## Finding the pressure that gives Cr2O3 (R-3c) the lattice parameter a we want

For Cr2O3 (R-3c), we look for the pressure that brings the lattice parameter a to 4.9412 Å, within 0.0030 Å. Each run uses rigid-ion Morse in LAMMPS. The settings we can actually compute are 0, 2.5, 5, 7.5 and 10 GPa, and that is the full list.

We start at 0 GPa and get 5.0020 Å. Right now we are too high. Here the physics helps: pressure usually shortens the lattice parameters. That points us to 5 GPa, which gives 4.9707 Å. The linear estimate from the last two runs puts the target at about 9.7 GPa. So we go to 10 GPa, the nearest setting we have, which gives 4.9426 Å. This one lands close enough to 4.9412 Å, inside the tolerance, and the search ends.